A worked example: screening crystals of four elements by elastic constant C12

Among 10 crystals of four elements, we look for one whose elastic constant C12 comes to 93 GPa, allowing 5 GPa either way. We calculate the elastic constant C12 with PET-OMAD-S in UPET 0.3.1, one crystal at a time. Here are the candidates together with their volumes per atom, taken from earlier calculations.

| candidate | structure | volume per atom (Å³) |
|---|---|---|
| Zr2NbC2N | P-3m1 | 11.811 |
| ZrTaNb2N4 | P-6m2 | 10.736 |
| Zn4Si3GeN8 | P-4 | 10.496 |
| Ga3AsPN | P3m1 | 17.825 |
| Cd4TeSe2S | P-42m | 28.662 |
| Ga2In3AsN6 | P3m1 | 13.903 |
| Mg3Cd2Se2S3 | R3m | 24.773 |
| Zr2TaC2N | P3m1 | 11.823 |
| NbMoCN | P3m1 | 10.447 |
| Al6SbAs4P | R3 | 23.353 |

Among crystals of four elements, a larger volume per atom mostly goes together with a lower elastic constant C12, as earlier results show. This gives us a useful hint for choosing the next candidate. Our first choice is ZrTaNb2N4, and the calculation gives 180 GPa. The result is above the target. Moving to a larger volume per atom leads to Al6SbAs4P, whose volume per atom is 23.353 Å³. The calculation gives 48 GPa. Joining the last two results with a straight line points to a volume per atom near 19.052 Å³. We choose Ga3AsPN, whose volume per atom of 17.825 Å³ is closest, and get 61 GPa. Since the value is too low, a crystal with a smaller volume per atom is chosen next. This is Ga2In3AsN6, with 13.903 Å³, and it gives 131 GPa. Here the search stops without a result. If we follow the rule that guided it and look at the values gathered so far, the volume per atom we are after should be between 13.903 Å³ and 17.825 Å³. No untried candidate sits inside those bounds. Of all the crystals we computed in four runs, Ga3AsPN came closest, with a value of 61 GPa.